# Matching a required maximum zone-centre phonon frequency without LO shift across elemental crystals

The aim was to find, among 9 elemental crystals, a crystal whose maximum zone-centre phonon frequency without LO shift equals 171 cm⁻¹ to within 4 cm⁻¹. Each candidate was calculated in turn using SevenNet-0 in SevenNet. Values of volume per atom for each candidate, taken from earlier calculations, are listed below.

| candidate | structure | volume per atom (Å³) |
|---|---|---|
| C | I4/mmm | 6.013 |
| Ru | hcp | 13.951 |
| Cu | hcp | 11.801 |
| Sc | hcp | 24.638 |
| Ge | diamond | 23.770 |
| Ge | P6_3/mmc | 23.803 |
| Co | hcp | 10.780 |
| Ge | Ia-3 | 21.872 |
| Ag | hcp | 18.093 |

Earlier data for elemental crystals suggest that the volume per atom and the maximum zone-centre phonon frequency without LO shift vary in opposite directions: where the volume per atom is larger, the maximum zone-centre phonon frequency without LO shift is mostly lower. The choice of candidates followed this pattern.

The search started with Ge (Ia-3), yielding 183 cm⁻¹. To lower the value, a candidate with a larger volume per atom was selected. Ge (diamond), with 23.770 Å³, gave 200 cm⁻¹. Contrary to the rule of thumb, the value for Ge (diamond) lies further from the target, so the volume per atom is not all that matters. The search was continued. Since the value was too high, Sc was calculated next, its volume per atom of 24.638 Å³ being larger. The result was 173 cm⁻¹. This crystal thus satisfies the target of 171 cm⁻¹ and concludes the search.